# A target formation energy among crystals of space group Imma

The aim is to find, among 11 crystals of space group Imma, one with a formation energy of -1.02 eV/atom, within a tolerance of 0.06 eV/atom. The calculations use r2SCAN in the unnamed code and are done one candidate at a time. We already have the mean nearest-neighbour distance of every candidate from earlier calculations. These values are:

```
candidate  mean nearest-neighbour distance (Å)
HfSnTe4                                   2.91
TbAl4                                     2.77
ScInN2                                    2.27
KHg2                                      3.23
AlCuMo                                    2.53
InAg                                      2.84
LiWBiO6                                   2.00
HfSnSe4                                   2.69
TiAlCu                                    2.61
BaHfV2O7                                  1.98
HfSnS4                                    2.55
```

We rely on a trend seen in earlier results for crystals of space group Imma. Those with a larger mean nearest-neighbour distance mostly have a higher formation energy.

For the first candidate, InAg, the formation energy comes out as 0.01 eV/atom. Since the result exceeds the target, the next choice is ScInN2, whose mean nearest-neighbour distance of 2.27 Å is smaller. It yields -1.02 eV/atom. The search therefore ends with this crystal.